For Zn2SiSnO6 (R3), the density should reach 6.231 g/cm³, within 0.010 g/cm³. The task is to find the biaxial strain in the (11-20) plane at which this happens. Each run is an r2SCAN calculation in VASP 6.6.1. We were limited to runs at 0, +1, +2 and +3 %.

At 0 %, the first run gives 6.306 g/cm³. So far the result is too high. Since stretching a crystal usually lowers its density, the next setting should be +1 %. The run with +1 % gives 6.230 g/cm³.

The result matches 6.231 g/cm³ within the tolerance. So the search stops after two runs. Between the runs, an interpolation puts exactly 6.231 g/cm³ at about +0.99 %.